### Biaxial strain in the (001) plane and the mean nearest-neighbour distance of SiSn (Pmma)

At which biaxial strain in the (001) plane does the mean nearest-neighbour distance of SiSn (Pmma) come to 2.5405 Å, within 0.0020 Å? The question is addressed by calculations with PET-OMAD-S, carried out in UPET. Because the runs were restricted to 0, +1.2, +2.4 and +3.6 %, intermediate settings are not considered here.

A first calculation is made at +2.4 % and gives 2.5286 Å. It is known that stretching a crystal usually moves its atoms apart. With the current value too low, the search therefore continues at +3.6 %, where the result is 2.5417 Å. That value is acceptable, and the search is complete. Between the runs, interpolation gives about +3.49 % as the setting for exactly 2.5405 Å.